Suppose we want the minimum direct gap of AlGaIn2S6 (P-6m2) to be 0.21 eV, give or take 0.01 eV. What pressure is needed? Calculations with PBE, using VASP, will tell us. We are limited to a fixed set of settings here, namely 0, 1, 2 and 3 GPa, so no other values can be chosen.

At 3 GPa, the first run comes out at 0.44 eV. Our first run sat at one end of the range of settings, and the value it gave was too high. The only way forward is towards the other end, so we try 1 GPa next and obtain 0.29 eV.

A linear estimate from the last two runs points to about -0.1 GPa. The nearest setting we can use is 0 GPa, and it gives 0.21 eV. At 0 GPa the result is 0.21 eV, which meets the target of 0.21 eV. It took three runs.